For AlGaInN3 (P3m1), which biaxial strain in the (0001) plane gives a density of 5.57 g/cm³? A result within 0.01 g/cm³ counts. We find out with PBE in Quantum ESPRESSO. Pick from -2.25, -1.5, -0.75 and 0 %. Those are the only settings we can run.

Our first setting is 0 %. It gives 5.51 g/cm³. The last value was too low. Since stretching a crystal usually lowers its density, the right move is toward -1.5 %. The result there is 5.64 g/cm³. The linear estimate from the last two runs is about -0.69 %. The nearest setting is -0.75 %. There we get 5.57 g/cm³. This is close enough to the target of 5.57 g/cm³, and we stop after three runs.